Given 9 films that contain carbon, we look for one whose work function equals 3.58 eV within 0.06 eV, calculating candidates one by one with PBEsol in VASP.

The mean nearest-neighbour distance of each candidate is known from earlier calculations and is listed below.

```
candidate       crystal structure                    film  mean nearest-neighbour distance (Å)
Hf3C2N(010)                  Immm                   9.1 Å                                2.218
TaC(001)                        –  9 Å, Ta at the surface                                2.126
TaNbVC3(010)                 Imm2                   4.4 Å                                2.086
Si2GeC(100)                Pmn2_1                   5.1 Å                                1.997
VC(11-20)                 WC type                   9.8 Å                                2.012
SiGePbC(11-20)               P3m1                   5.7 Å                                2.070
TiC(001)                rock salt                   8.6 Å                                2.105
Ti3CN2(001)                I4/mmm                  12.7 Å                                2.079
TaMoC2(11-20)               P-6m2                   5.9 Å                                2.074
```

Among films that contain carbon, a larger mean nearest-neighbour distance mostly goes with a smaller work function, according to earlier results. The search uses this rule.

The first run concerns TaMoC2(11-20) and gives 4.21 eV.

The value exceeds the target, so the choice moves to a larger mean nearest-neighbour distance. TiC(001) (2.105 Å) gives 4.51 eV.

The result for TiC(001) moved away from the target, against the rule of thumb. The mean nearest-neighbour distance is therefore not the only factor. The search continues. As the value exceeded the target, the next candidate was Hf3C2N(010), whose mean nearest-neighbour distance was larger at 2.218 Å. The result was 3.31 eV.

This is too low, so a crystal with a smaller mean nearest-neighbour distance is tried next: TaC(001), whose mean nearest-neighbour distance is 2.126 Å. It gives 3.61 eV.

The result meets the target of 3.58 eV, so this is the crystal that was looked for.